At what pressure does ScAlN2 (P3m1) arrive at a density of 3.36 g/cm³, give or take 0.01 g/cm³? The search below answers this with PET-OMat-S calculations in UPET. Runs are available at 0, 3, 6 and 9 GPa and at no other settings.

The first run, at 0 GPa, gives 3.29 g/cm³.

It is known that pressure raises the density. Since the value found so far is too low, the search shifts accordingly to 6 GPa, where the result is 3.42 g/cm³.

A straight line through the last two runs reaches the target at about 3.2 GPa. The nearest available setting is 3 GPa, which gives 3.36 g/cm³.

That falls inside the tolerance, which brings the search to a close.